Finding the share of In replaced by Ga that gives In4TeSeS2 (P3m1) a chosen mean nearest-neighbour distance

Using r2SCAN+D3(BJ)-ATM in the unnamed code, we look for the share of In replaced by Ga at which In4TeSeS2 (P3m1) has a mean nearest-neighbour distance of 2.52 Å, give or take 0.01 Å. Runs are limited to 0, 37.5, 62.5, 75 and 100 %, and no other setting can be chosen.

At 0 %, the first calculation gives 2.64 Å. With the first result too high and the first setting already at the edge of the range, there is only one direction left to search. Running 62.5 % next gives 2.52 Å. That is close enough to 2.52 Å to fall within the tolerance, and the search stops after two runs.